The question here is the biaxial strain in the (001) plane at which C (diamond) attains an in-plane stress of 22.58 GPa, within 2.00 GPa, and it is answered by calculations with GFN1-xTB in tblite. Runs could be performed at -2, -1, +1 and +2 % and at no other settings.

The first run, at -1 %, gives -12.44 GPa. Here the value was too low, and more stretching needs more tensile stress. The next setting chosen on that basis was +2 %, giving 22.50 GPa. The result falls within the tolerance, which concluded the search.